# Finding the shear strain between [001] and [110] that sets the band gap of Zn2CdTe3 (I-4m2)

This search finds the shear strain between [001] and [110] for which the band gap of Zn2CdTe3 (I-4m2) equals 0.903 eV within 0.009 eV. Calculations: PBEsol, VASP. The available settings are 0, +1.5, +3 and +4.5 %. No other settings can be run.

Starting at +4.5 % yields 0.826 eV. After a first run at the end of the range that came out too low, only one direction is left. +1.5 % gives 0.922 eV. Between +1.5 % and +4.5 % the value crosses the target. The next run, at +3 %, gives 0.878 eV. Neighbouring settings +1.5 % and +3 % bracket the target of 0.903 eV. Neither result is close enough. The nearer one is +1.5 %, with 0.922 eV. A straight line between them meets the target at about +2.1 %.